# Finding the share of Sb replaced by Ge that gives In3Sb2P (P3m1) a wanted lattice parameter c

At which share of Sb replaced by Ge does the lattice parameter c of In3Sb2P (P3m1) reach 10.955 Å, within 0.002 Å? To answer this, calculations with PBEsol in the unnamed plane-wave code are run at several settings. A run is possible at each of 0, 5.56, 12.5 and 25 %, and these are the only settings we can use.

We begin at 5.56 %, where the calculation yields 10.967 Å. This is too high, and a single run does not tell us which way to move, so a second run is made at 25 %. It gives 11.004 Å. That step was in the wrong direction, and a run on the other side, at 0 %, yields 10.954 Å. This lies within the tolerance of the target, so the search ends here.

The table below lists all of the runs described above, in the order in which they were made.

| share replaced (%) | c (Å) |
|---|---|
| 5.56 | 10.967 |
| 25 | 11.004 |
| 0 | 10.954 |